At which pressure does the volume per atom of BaZrO3 (cubic perovskite) reach 14.690 Å³, to within 0.020 Å³? Calculations with PBE in VASP 6.6.1 can answer that. Here the choice is restricted: a run can be set up at 0, 1.5, 3 and 4.5 GPa, but nowhere else.

A first calculation is made at 0 GPa. It returns 15.118 Å³. It is well established that pressure lowers the volume per atom. Given that the current value is too high, 1.5 GPa is the natural next choice, and it yields 14.971 Å³. Drawing a straight line through the last two results points to roughly 4.4 GPa. The closest setting on offer, 4.5 GPa, yields 14.698 Å³. Close enough: the search is complete.

The table that follows gathers every run in this search, from first to last.

| pressure (GPa) | volume per atom (Å³) |
|---|---|
| 0 | 15.118 |
| 1.5 | 14.971 |
| 4.5 | 14.698 |